The question was at which strain along [110] under uniaxial stress the uniaxial stress of InSb (zinc blende) would reach 0.484 GPa, within 0.100 GPa, and we answered it with PBE calculations in GPAW 26.7.0. Only the settings -2, -1, +1 and +2 % are admissible for the calculations.

We opened with a run at −1 %. It returned −0.513 GPa. Since more stretching needs more tensile stress, and our value was too low, we went to +2 % next. It came out at 1.013 GPa.

A straight line through the last two runs reached the target at about +1.0 %. The nearest setting available was +1 %, and it gave 0.508 GPa. That landed within the tolerance, which ended the search.

For reference, this is every run we made, listed in the order we made them.

```
strain (%)  uniaxial stress (GPa)
−1                         −0.513
2                           1.013
1                           0.508
```